This problem asks for the share of Ge replaced by Si that brings the formation energy of BaGe2 (I4_1/amd) to -0.400 eV/atom, within 0.008 eV/atom. Each run is a PBEsol calculation in Quantum ESPRESSO. Calculations can be carried out only at the following settings: 0, 25, 50, 75 and 100 %.

Starting at 75 %, the calculation gives -0.435 eV/atom.

This is below the target. To learn which way to go, a second run is made at 100 %, which gives -0.400 eV/atom. This is within the tolerance, and the search ends here.